The ionisation energy of films that contain sulfur and the search for a target value

Which of 12 films that contain sulfur has an ionisation energy of 5.740 eV, within 0.090 eV? We calculated the ionisation energy with PBEsol in the unnamed plane-wave code, one candidate at a time. The candidates and their band gap, taken from earlier calculations, are given below.

| candidate | crystal structure | film | band gap (eV) |
|---|---|---|---|
| Ba6Sr5Pb4S15(100) | – | 11 Å, Pb at the surface | 1.1 |
| Mg2TeS(11-20) | P3m1 | 8.6 Å | 2.5 |
| ZnBeS2(11-20) | R3m | 3.6 Å | 3.7 |
| Lu4S5O(100) | C2 | 14.7 Å | 2.4 |
| Pb3TeSeS(11-20) | P3m1 | 6.5 Å | 0.5 |
| KAuS(100) | Cmcm | 9.4 Å | 1.9 |
| CdS(110) | zinc blende | 6.2 Å | 1.7 |
| CaSO4(001) | Cmcm | 10.5 Å | 5.6 |
| Zn2Cd3Te3S2(11-20) | R3m | 6.4 Å | 1.7 |
| Li3PS4(100) | I-42m | 8.3 Å | 2.0 |
| SiS2(110) | I-42d | 13.6 Å | 2.4 |
| Na2In3AgS6(010) | C2/m | 11.3 Å | 1.9 |

For films that contain sulfur, earlier results show that the ionisation energy is mostly higher where the band gap is larger. The search made use of this.

We began with KAuS(100), which gives 4.299 eV.

To raise the result, we chose ZnBeS2(11-20), whose band gap is larger (3.7 eV). This gives 6.536 eV.

A linear estimate places the target near a band gap of 3.1 eV. The closest remaining candidate is Mg2TeS(11-20), with 2.5 eV, which gives 5.815 eV.

This is the crystal that was sought.